For Ni5Pd3 (Pm), I look for the biaxial strain in the (001) plane that brings the strain normal to the plane to 1.7 %, with a tolerance of 0.2 %. Each run is an MEAM calculation in LAMMPS 22 Jul 2025. I can only run the calculation at the following settings: -2.4, -1.2, +1.2 and +2.4 %.

The first run, at -1.2 %, gives 0.9 %.
My result is too low at this point. Since a crystal that is stretched in a plane usually gets thinner across it, the next setting should be -2.4 %. It gives 1.8 %.
That meets the tolerance, and the search is complete.